We determine the strain along [11-20] under uniaxial stress at which the transverse strain of AlInP2 (R3m) reaches −0.521 % to within 0.070 %, using r2SCAN+rVV10 calculations in the unnamed plane-wave code. The search is restricted to the discrete settings -2.4, -1.2, +1.2 and +2.4 %.

The first calculation, at +2.4 %, gives −0.650 %.

The result to date is too low. It is established that a crystal that is stretched in one direction usually shrinks across it, so the search continues with +1.2 %, for which a value of −0.323 % is obtained.

The target of −0.521 % is bracketed by the neighbouring settings +1.2 % and +2.4 %, but both results lie outside the tolerance. The best available setting is +2.4 %, which gives −0.650 %, and a straight-line interpolation puts the target at approximately +1.9 %.